Searching crystals of space group Pmm2 for a target Debye temperature

We searched 12 crystals of space group Pmm2 for one with a Debye temperature of 355 K, within 20 K. Each candidate was calculated in turn with MACE-MPA-0 in MACE. We list below the volume per atom of each candidate. The values come from earlier calculations.

| candidate | volume per atom (Å³) |
|---|---|
| HfNb2VN4 | 10.5 |
| HfTi2NbN4 | 10.5 |
| ScCuSeO | 16.2 |
| Ga6Bi5Sb | 32.1 |
| Mn2FeCu4Pt | 13.1 |
| BaSrHfTiO6 | 13.8 |
| Ga3InSb4 | 31.3 |
| LaCeAu2Bi2Sb2 | 26.9 |
| Al2GaBSb4 | 26.8 |
| CoAgAu2 | 16.5 |
| MgZn2HgSe4 | 26.2 |
| Ta2WMoN4 | 10.4 |

We guided the choice by a trend seen in earlier results for crystals of space group Pmm2. Those with a larger volume per atom mostly show a lower Debye temperature.

1. Ga3InSb4 was calculated first. It gives 219 K.
2. To raise the result, we chose MgZn2HgSe4, whose volume per atom is smaller (26.2 Å³). This gives 210 K.
3. MgZn2HgSe4 does not follow the rule of thumb, since its result lies further from the target. The volume per atom is not the only factor. To raise the result, we chose CoAgAu2, whose volume per atom is smaller (16.5 Å³). This gives 188 K.
4. The result for CoAgAu2 moved away from the target, against the rule of thumb. The volume per atom is not all that counts. To raise the result, we chose Ta2WMoN4, whose volume per atom is smaller (10.4 Å³). This gives 520 K.
5. A linear estimate places the target near a volume per atom of 13.4 Å³. The closest remaining candidate is Mn2FeCu4Pt, with 13.1 Å³, which gives 350 K.

The result is within the tolerance, so the search ends with this crystal after five runs.